Calculations with PET-MAD-S 1.6+D3(BJ), run in UPET, are used here to find which of 11 sheets that contain magnesium has an energy above the bulk of 0.44 J/m², within a tolerance of 0.02 J/m², testing one candidate at a time.

Previous calculations have established the layer spacing of every candidate. These values are collected in the following table.

| candidate | form | layer spacing (Å) |
|---|---|---|
| MgCl2 | 4 layers | 5.857 |
| MgSbSe3 | 2 layers | 6.802 |
| MgH2O2 | 5 layers | 4.601 |
| MgZnCl4 | 2 layers | 5.840 |
| MgZnBr4 | 2 layers | 6.266 |
| Mg2SnBr6 | 2 layers | 6.342 |
| MgZnI4 | 2 layers | 6.782 |
| MgPb3I8 | 2 layers | 7.028 |
| MgAu2SiS4 | 2 layers | 6.980 |
| MgCdH4O4 | 2 layers | 4.633 |
| MgAl2H8 | 3 layers | 5.710 |

For sheets that contain magnesium, earlier results suggest a useful rule: where the layer spacing is larger, the energy above the bulk is mostly lower. This helps decide which candidate to try.

We start with MgCl2. Its energy above the bulk is 0.22 J/m².

Since the value falls short, the search moves to MgH2O2, whose layer spacing of 4.601 Å is smaller. It gives 0.63 J/m².

Too high, so we move to a larger layer spacing. The choice is MgAl2H8, whose layer spacing is 5.710 Å, and its result is 0.43 J/m².

That result lies within the tolerance, which makes this crystal the one being sought. The search ends after three runs.